At what strain along [001] under uniaxial stress does SiO2 (C2/c) reach a band gap of 5.748 eV, to within 0.008 eV? Calculations with LDA in SIESTA 5.4.2 can settle this. Before these calculations, the structures had been relaxed with a different method, r2SCAN. The choice is limited to -1, 0, +1 and +2 %, so any answer has to be one of those.

The run at 0 % is the starting point, and it yields 5.765 eV.

Too high, but a single run doesn't show the trend. A second run at +2 % gives 5.688 eV.

The target now lies between the results at 0 % and +2 %, so the next run is at +1 %, in between. It gives 5.726 eV.

This is a case where the available settings are simply too coarse. The results for the neighbours 0 % and +1 % bracket 5.748 eV, but neither is within tolerance. The nearest is 0 %, at 5.765 eV. A straight-line interpolation between the two suggests about +0.4 %.